Which share of Hf replaced by Zr gives HfWN2 (P-6) a lattice parameter c of 5.8661 Å, within 0.0020 Å? We answer this with PET-MAD-S 1.6 calculations in UPET 0.3.1. The answer has to come from a fixed set of settings, because runs are possible only at 0, 33.3, 66.7 and 100 %.

We begin at 66.7 %, which gives 5.8935 Å.
The result is above the target. To find the direction, we run at 0 % as well, and obtain 5.8669 Å.
We are now within the tolerance, so no further run is needed. The search takes two runs in total.